**Screening crystals that contain niobium by maximum zone-centre phonon frequency without LO shift**

Using PET-OMAD-S in UPET, we search 15 crystals that contain niobium for one with a maximum zone-centre phonon frequency without LO shift of 707.3 cm⁻¹, allowing a deviation of 20.0 cm⁻¹. Candidates are calculated one at a time.

Here are the candidates with their mean atomic mass, which is known in advance.

| candidate | mean atomic mass (u) |
|---|---|
| HfTa2Nb2C5 (Imm2) | 78.6 |
| TiTaNbRu3 (Amm2) | 104.2 |
| ZrHf2Nb2N5 (R3m) | 70.4 |
| Ba2NbInO6 (P4/mmm) | 57.8 |
| TaNb2VO10 (Pm) | 41.3 |
| Ta2Nb (CdI2 type) | 151.6 |
| TiNbRu2 (Heusler) | 85.7 |
| Nb5Sn3 (I4/mcm) | 102.6 |
| NbW2Mo2Si10 (Fmmm) | 62.2 |
| HfNb3 (P-6m2) | 114.3 |
| TaNbSb2 (Cm) | 129.3 |
| Ta2NbCN2 (Amm2) | 82.5 |
| NbMo (P2_1/m) | 94.4 |
| Ti2NbW3C6 (C2/m) | 67.7 |
| NbMo3N4 (C2/m) | 54.6 |

We can narrow the search with a trend seen in earlier results for crystals that contain niobium: those with a higher mean atomic mass mostly have a lower maximum zone-centre phonon frequency without LO shift.

First, we calculate HfNb3. The result is 216.4 cm⁻¹.

Too low. The next choice is Ba2NbInO6, with a lower mean atomic mass of 57.8 u, and it yields 716.6 cm⁻¹.

That is close enough to 707.3 cm⁻¹, and the search among the crystals is complete.